This search looks for the pressure that brings the lattice parameter a of HfSnO4 (Cmmm) to 6.710 Å within 0.005 Å, using VASP with PBEsol. The set of settings that can be run is fixed to 0, 2.5, 5 and 7.5 GPa.

At 0 GPa, the first calculation comes out at 6.774 Å. The result so far is too high. Since pressure usually shortens the lattice parameters, the next run moves to 5 GPa, which gives 6.710 Å. This is within the tolerance of the target, so the search stops here.